Question: which of the 15 point defects in crystals that contain nitrogen has a change in volume per atom of 13.8 %, within 0.3 %? I calculate the change in volume per atom with PBE in Quantum ESPRESSO, one candidate at a time.

From earlier calculations I already have the distance to the site's neighbours of each candidate:

| candidate | crystal structure | defect | mean distance to neighbours (Å) |
|---|---|---|---|
| ScInN2 | P3m1 | C-doped, +3.6% biaxial strain in the (0001) plane, cell of 36 atoms | 2.211 |
| ZnGeN2 | R3m | C-doped, cell of 28 atoms | 1.986 |
| Ti2PN | R-3m | 14.3% Se | 2.607 |
| ZnSnN2 | R3m | Sb-doped, cell of 28 atoms | 2.073 |
| V3CN2 | P-3m1 | B-doped, cell of 24 atoms | 2.096 |
| ZrWN2 | P-6 | 16.7% Ti | 2.176 |
| TiNb2CN2 | P-3m1 | Pb-doped, cell of 24 atoms | 2.374 |
| Ca2NCl | P-3m1 | O-doped, cell of 36 atoms | 2.471 |
| Zr2Hf5N7 | R-3m | 20% Pb | 3.121 |
| Zr4CN3 | Cmmm | S-doped, cell of 32 atoms | 2.490 |
| Ca3BN3 | P4/mmm | C-doped, cell of 28 atoms | 1.428 |
| HfTiCN | P4/mmm | 25% Zr, +0.5% biaxial strain in the (001) plane | 2.249 |
| Al3In3P2N4 | P3m1 | 16.7% Ge | 2.124 |
| V2CN | P4/mmm | B-doped, cell of 32 atoms | 2.115 |
| Sc2AlIn2N5 | Imm2 | 10% O | 2.379 |

My choice follows earlier results for point defects in crystals that contain nitrogen, in which a larger distance to the site's neighbours mostly came with a larger change in volume per atom.

The first crystal I calculate is C-doped Ca3BN3, with a change in volume per atom of -0.1 %. Too low, so next a crystal with a larger distance to the site's neighbours: S-doped Zr4CN3, at 2.490 Å. It gives 2.9 %. Since the value is too low, I pick Zr2Hf5N7 with 20% Pb, whose distance to the site's neighbours is larger at 3.121 Å. Result: 13.8 %. This is the crystal sought. Search finished after three runs.